Goal of this workflow: a lattice parameter a of 5.80 Å (within 0.01 Å) for SrCaHf2O6 (P4/mmm), reached by adjusting the pressure. Each run is a PBE calculation in VASP. Calculations are possible at 0, 3, 6 and 12 GPa, and at no other settings.

We start at 0 GPa and get 5.83 Å. Running 6 GPa next gives 5.76 Å. This setting was chosen because the value was too high and pressure usually shortens the lattice parameters. A linear estimate from the last two runs suggests 2.6 GPa. The nearest setting on offer is 3 GPa, and it gives 5.79 Å. Since the value is within the tolerance, the workflow stops at this point.